**Screening crystals that contain silicon by density**

Which of 13 crystals that contain silicon has a density of 4.6 g/cm³, within 0.2 g/cm³? You calculate the density for one candidate at a time with PET-OMAD-S in UPET. The mean atomic mass is known for all candidates and appears in the following table.

```
candidate    structure  mean atomic mass (u)
Ti2Si3Ge          Aem2                  42.1
Pd2Ir2SiGe        P3m1                 116.3
TiWSi2C4          P3m1                  42.0
SrAu2Si2        I4/mmm                 107.5
Ti3TaSi4          Pmmm                  54.6
SiGeC             Ima2                  37.6
WSi3O8              C2                  33.0
AlAgSiTeSe3         P1                  75.4
TiNbSiGe          Pmmm                  60.4
Si2BP            I-42d                  24.5
SiPb2C              Cm                 113.6
SiSe2            I-42d                  62.0
Zr2HfTiSi4          Pm                  65.1
```

Past results for crystals that contain silicon guide the search. In these crystals a higher mean atomic mass mostly means a higher density.

1. First you compute Zr2HfTiSi4 and get 6.6 g/cm³.
2. That is too high, so the next candidate has a lower mean atomic mass: Ti2Si3Ge, with 42.1 u. It gives 4.9 g/cm³.
3. From a linear estimate, the target sits at a mean atomic mass of about 38.0 u. SiGeC, with 37.6 u, is the nearest candidate left and gives 4.6 g/cm³.

That matches the target of 4.6 g/cm³, and the search ends after three runs.